### A target minimum direct gap among crystals that contain bromine

Here the search runs over 12 crystals that contain bromine. The aim is a minimum direct gap of 1.42 eV, within 0.07 eV, and each candidate is calculated separately with r2SCAN in GPAW. The crystal structures had been relaxed beforehand with another method, rev-vdW-DF2.

The table below gives the mean atomic mass of each candidate, which is known beforehand.

```
candidate   structure  mean atomic mass (u)
CuSn2SbBr8       P4mm                    88
Ga2PBr          P-6m2                    63
PbIBr             R3m                   138
SnPbBr4          P2/m                   108
PbBr2          P6_3mc                   122
GeIBr            P3m1                    93
PbBr2       CdI2 type                   122
GaInBr2Cl2       C2/m                    69
Ge2PBr         Pmn2_1                    64
CdPb2Br6         P3m1                   112
LuSBr            Pmmn                    96
GaTlBr2Cl2       C2/m                    84
```

For crystals that contain bromine, previous results indicate that the mean atomic mass and the minimum direct gap tend to rise together, those with a higher mean atomic mass mostly having a larger minimum direct gap. We use this to pick candidates.

1. For PbBr2 (CdI2 type), the first candidate, the calculation gives a minimum direct gap of 2.90 eV.
2. To bring the value down, we move to a lower mean atomic mass and take GaTlBr2Cl2, at 84 u. The calculation gives 2.34 eV.
3. This is too high, so the next candidate should have a lower mean atomic mass: Ga2PBr, with a mean atomic mass of 63 u. It gives 1.10 eV.
4. The two latest results, taken on a straight line, point to a mean atomic mass of roughly 68 u. We choose GaInBr2Cl2, whose mean atomic mass of 69 u is the nearest remaining, and obtain 2.22 eV.
5. A straight line through the last two results puts the target at a mean atomic mass of about 65 u. Of the remaining candidates, Ge2PBr comes nearest, at 64 u, and it gives 1.39 eV.

Its result lies within the tolerance of the target, so this is the crystal sought, found after five runs.